Which of 11 crystals that contain hafnium has a linear thermal expansion coefficient at 300 K of 8.2 ×10⁻⁶/K, within 0.1 ×10⁻⁶/K? I worked through them one at a time with PET-OMAD-S calculations in UPET.

Earlier calculations give the shear modulus of each candidate, listed in the table below.

```
candidate,shear modulus (GPa)
HfGeO4 (I4_1md),97.2
Hf4C3N (Pm-3m),172.1
Hf3TiN4 (P4/mmm),155.8
HfTaC2 (R-3m),170.6
HfNiSn (half-Heusler),70.1
Hf2TiN3 (P-3m1),149.3
ZrHf2B6 (R-3m),207.5
Hf2SiGeS2 (P-4m2),80.4
HfSe (WC type),91.1
HfTiCN (P4/mmm),176.2
HfTiNi2Sn2 (P-4m2),69.3
```

In earlier results for crystals that contain hafnium, the ones with a higher shear modulus mostly had a smaller linear thermal expansion coefficient at 300 K, which is what I used here. I began with Hf2SiGeS2. Its linear thermal expansion coefficient at 300 K comes out at 8.4 ×10⁻⁶/K. With the value too high, the next candidate is HfSe, with a higher shear modulus (91.1 GPa). It yields 8.2 ×10⁻⁶/K. So this crystal is the answer, after two runs.